Which of 12 crystals of space group P-3m1 had a formation energy of -0.925 eV/atom, within 0.100 eV/atom? To find out, we calculated the formation energy of one candidate at a time, using PBE in SIESTA 5.4.2. To guide the search, we used the mean atomic mass, which was already known for all candidates. The table below gives it.

| candidate | mean atomic mass (u) |
|---|---|
| VAuTe2 | 125.78 |
| ZrHfW2N4 | 86.68 |
| Cs4AuRhC4 | 87.96 |
| Hf2TiCN2 | 74.15 |
| Mg2ZnO3 | 27.00 |
| InTl2AuCl6 | 93.33 |
| NiCu3Pt2 | 106.58 |
| NaLiTi4O6 | 26.45 |
| Ba3SrMn4O12 | 45.57 |
| Hf2TaC2N | 95.99 |
| Ba2SrZr3O9 | 52.00 |
| ZrNbN2 | 53.04 |

From earlier results we knew that, for crystals of space group P-3m1, the formation energy mostly rose with the mean atomic mass. So when we needed a higher formation energy, we looked at candidates with a higher mean atomic mass.

1. We started with Ba3SrMn4O12. Its formation energy was -2.371 eV/atom.
2. Too low. We moved to a crystal with a higher mean atomic mass and chose ZrHfW2N4, at 86.68 u. Its result was -0.978 eV/atom.

Its result fell within the tolerance of the target, and we ended the search after two runs.